# Which of the crystals that contain oxygen has the wanted shear modulus

The aim is to find, among 14 crystals that contain oxygen, one with a shear modulus of 58.39 GPa, within a tolerance of 3.00 GPa. The calculations use MACE-MPA-0+D3(BJ) in MACE and are done one candidate at a time.

The volume per atom of each candidate is known from earlier calculations and is listed below.

| candidate | structure | volume per atom (Å³) |
|---|---|---|
| Ba2SrTi3O9 | P-3m1 | 12.59 |
| ScGaO3 | R32 | 10.78 |
| LuYAl2O6 | P-3m1 | 11.51 |
| ScAlO3 | R-3 | 10.09 |
| ScZn2Al3O8 | Cm | 10.38 |
| MgZnSnO4 | Pmc2_1 | 11.77 |
| GdAlGa2O6 | Cm | 12.32 |
| CuSO3 | P2_1/m | 12.18 |
| Sc2GaInO6 | Cm | 12.79 |
| ScAl3O6 | R3 | 9.26 |
| ZrHfSiGeO8 | I-4 | 10.26 |
| Si3SnO8 | Immm | 9.05 |
| Zn2AlGa2InO8 | Cm | 11.13 |
| Mg3ZnSi2Sn2O12 | R3 | 10.19 |

The choice is guided by what earlier results show for crystals that contain oxygen: where the volume per atom is larger, the shear modulus is mostly lower.

For the first candidate, LuYAl2O6, the shear modulus comes out as 86.03 GPa.

The result lies above the target, so the search moves to a larger volume per atom. GdAlGa2O6, at 12.32 Å³, gives 61.21 GPa.

This is the crystal we were looking for, and the search ends here.